The question is which of 13 crystals that contain magnesium has a Debye temperature of 326.7 K, within 10.0 K. The Debye temperature is calculated with PET-OMat-S in UPET, one candidate at a time. Here are the mean nearest-neighbour distances of the candidates, taken from calculations done before:

```
candidate    structure  mean nearest-neighbour distance (Å)
Mg2Cd2TeSe3        R3m                               2.6463
KNdMgHg          F-43m                               3.4346
MgZnMo2O8           P2                               1.8743
Mg2CrMoN4        P-3m1                               2.0869
MgHgTe2          I-42d                               2.8353
MgCdCu2O4         P3m1                               2.0123
Mg2ZnHg2Te5         Cm                               2.7749
BaCaMg4Bi4        P2/m                               3.0549
SrYMg4          P6_3mc                               3.2429
MgZn3C4N8           C2                               1.4280
Mg2NbAlS6           R3                               2.3904
MgCdCo2O4         P3m1                               2.0226
Mg3ZnCdTe5          Pm                               2.7752
```

For crystals that contain magnesium, previous results suggest that the mean nearest-neighbour distance and the Debye temperature tend to move in opposite directions. So a candidate with a larger mean nearest-neighbour distance is likely to have a lower Debye temperature.

1. First up is BaCaMg4Bi4, with a Debye temperature of 193.1 K.
2. We are below the target, so I chose Mg2Cd2TeSe3, which has a smaller mean nearest-neighbour distance (2.6463 Å). The calculation gives 195.3 K.
3. That is too low, so the next candidate should have a smaller mean nearest-neighbour distance: Mg2CrMoN4, with 2.0869 Å. It gives 876.5 K.
4. Drawing a straight line through the last two points, the target sits near a mean nearest-neighbour distance of 2.5384 Å. The closest remaining crystal is Mg2NbAlS6, at 2.3904 Å, which gives 321.9 K.

So this crystal is the one, found after four runs.